Locating the biaxial strain in its plane at which Ga2In2TeSe3 (single layer) reaches a target film height

Target: a film height of 5.266 Å for Ga2In2TeSe3 (single layer), within 0.005 Å. Variable: biaxial strain in its plane. Method: PBEsol in VASP 6.6.1. The available settings are limited to 0, +0.75, +1.5 and +3 %.

The first run, at 0 %, gives 5.304 Å. Run one sat at the edge of the available settings and came out too high. With one side left to search, +1.5 % is next. Result: 5.251 Å.

The last two runs, joined by a straight line, put the target near +1.08 %. The run at +0.75 %, the closest setting available, gives 5.277 Å. The search stops with no accepted setting. The results for +0.75 % and +1.5 %, which are neighbouring settings, enclose the target of 5.266 Å, but both miss the tolerance. +0.75 % gives the nearest value, 5.277 Å. A linear estimate places the target near +1.07 %.